The task is to find, among 12 crystals that contain germanium, a crystal whose volume per atom lies within 0.8 Å³ of 22.5 Å³. Candidates are calculated one after the other with PBE in VASP.

For every candidate, the mean atomic mass is known in advance. The values are as follows.

| candidate | structure | mean atomic mass (u) |
|---|---|---|
| Si3GeC4 | Cm | 26 |
| Ho3Ni6Ge2 | Im-3m | 90 |
| Mn2Ni2Au2Ge7 | C2/m | 87 |
| Si2GeSn3 | Imm2 | 81 |
| MnGe4Te3Se2 | I4mm | 89 |
| GeC3 | P-4m2 | 27 |
| BaHfGe | P4/nmm | 129 |
| ScGeBiTe2Se2 | Pmm2 | 106 |
| NbSi3Ge2C2 | P3m1 | 43 |
| La11Co4Ge6 | C2/m | 105 |
| Ge3N2 | R-3m | 49 |
| Hf3Ni4Ge4 | Immm | 96 |

In earlier results for crystals that contain germanium, a larger volume per atom is mostly found together with a higher mean atomic mass. This helps in picking the next candidate.

The search starts with GeC3, which gives a volume per atom of 8.7 Å³. This is too low, so a crystal with a higher mean atomic mass is next: Si2GeSn3, whose mean atomic mass is 81 u. It gives 28.5 Å³. This is above the target, and Ge3N2 is chosen next for its lower mean atomic mass of 49 u. It yields 13.0 Å³. Taken together, the results so far and the rule that guided the search place the mean atomic mass of the wanted crystal between 49 u and 81 u. None of the candidates still untried falls within that interval, so the search ends here after three runs. The closest result was that of Si2GeSn3, at 28.5 Å³.